# Searching crystals that contain scandium for a given density

Which of 9 crystals that contain scandium has a density of 5.33 g/cm³, within 0.09 g/cm³? The density is calculated with LDA in Quantum ESPRESSO 7.5, one candidate at a time.

Known mean atomic masses of the candidates:

<table>
<tr><th>candidate</th><th>structure</th><th>mean atomic mass (u)</th></tr>
<tr><td>ScRh3</td><td>Cu3Au type</td><td>88.42</td></tr>
<tr><td>ScPbS2</td><td>P4/mmm</td><td>79.07</td></tr>
<tr><td>ScAlN2</td><td>Pmmn</td><td>24.99</td></tr>
<tr><td>YSc2AlN4</td><td>Pmmm</td><td>32.73</td></tr>
<tr><td>ScHfNi4Si4</td><td>Cmmm</td><td>57.06</td></tr>
<tr><td>ScIn3N4</td><td>Cm</td><td>55.68</td></tr>
<tr><td>Sc3Ga5N8</td><td>I-4m2</td><td>37.22</td></tr>
<tr><td>Ba2ScGaO4F2</td><td>I4/mmm</td><td>49.13</td></tr>
<tr><td>Sc3In2N5</td><td>Immm</td><td>43.45</td></tr>
</table>

The choice is guided by a trend seen in earlier results for crystals that contain scandium: where the mean atomic mass is higher, the density is mostly higher.

1. We start with YSc2AlN4, which gives 4.92 g/cm³.
2. A candidate with a higher mean atomic mass should bring the value up. The next one is Sc3Ga5N8, whose mean atomic mass is 37.22 u, and it gives 5.10 g/cm³.
3. Linear estimate from the last two results: the target should lie at a mean atomic mass near 42.96 u. The closest remaining candidate is Sc3In2N5, with 43.45 u. Its result is 6.32 g/cm³.

The search ends here without a result. According to the results so far and the rule that guided the search, the mean atomic mass of the wanted crystal should lie in the interval from 37.22 u to 43.45 u. No untried candidate has a mean atomic mass in that interval. The closest value, 5.10 g/cm³, belongs to Sc3Ga5N8.